Target volume per atom for ZrHfTi2N2 (P2_1): search over biaxial strain in the (010) plane

Calculations with PET-OMat-S in UPET 0.3.1 are used to determine the biaxial strain in the (010) plane at which the volume per atom of ZrHfTi2N2 (P2_1) equals 13.896 Å³, within 0.010 Å³. Runs can be performed at -3.6, -2.4, -1.2 and 0 %, and at no other setting.

Run 1 is made at 0 % and gives 14.177 Å³.

It is known that stretching a crystal usually gives it more volume. As the value was too high, the search moved to -1.2 %, and the result was 14.087 Å³.

From a straight line through the two latest runs, the target lies at about -3.7 %. The nearest setting available is -3.6 %. It gives 13.899 Å³.

The result agrees with the target of 13.896 Å³ within the tolerance, so no further runs were made.